### Finding the biaxial strain in the (0001) plane that gives NbMoTe2Se2 (P-6m2) a target in-plane stress

The task is to find the biaxial strain in the (0001) plane that gives NbMoTe2Se2 (P-6m2) an in-plane stress of 2.2 GPa, to within 0.3 GPa. The runs use rev-vdW-DF2 in VASP. Calculations are available only at the following settings: -2, -1, +1 and +2 %.

The first run, at -1 %, gives -1.6 GPa. So far the result is too low. It is known that more stretching needs more tensile stress. The search therefore continues with +1 % and obtains 1.6 GPa. The last step did not go far enough. At +2 % the result is 3.1 GPa. No setting meets the tolerance. The target of 2.2 GPa lies between the results for the neighbouring settings +1 % and +2 %, but neither is close enough. The nearer one is +1 %, with 1.6 GPa. A straight line between the two results reaches the target at about +1.4 %.